Target: transverse strain of 0.067 % for Pb2TeSe (P4mm), within 0.008 %. Setting to vary: strain along [001] under uniaxial stress. Calculations with PBEsol in GPAW. The available settings are -1, -0.5, +0.5 and +1 %. Nothing in between can be run.

Run 1, at −1 %, gives 0.083 %.

+0.5 % is next, because a crystal that is stretched in one direction usually shrinks across it and the value so far is too high. It gives −0.048 %.

Bracketed between −1 % and +0.5 %. At −0.5 %: 0.043 %.

There is no setting that works. −1 % gives a result on one side of 0.067 %, −0.5 % on the other. Both are outside the tolerance. We keep −1 %, with 0.083 %, as the closest. Between the two, a straight line reaches the target at about −0.80 %.